In this example, the biaxial strain in its plane is sought at which the film height of WMoTe2S2 (single layer) reaches 3.66 Å, within 0.01 Å. The question is answered by calculations with rev-vdW-DF2 in CP2K. For this question, the settings at which runs can be carried out are 0, +1.2, +2.4 and +4.8 %, and no others.

At 0 %, the first run gives 3.74 Å. The search was started at an extreme setting, and the result came out too high. Only one direction is left open. With +1.2 %, the next run yields 3.70 Å.

The next setting is found with a straight line through the last two runs, which meets the target at about +2.4 %. At +2.4 %, the nearest setting available, a value of 3.66 Å is obtained. The required accuracy has been reached, and the search is finished with three runs.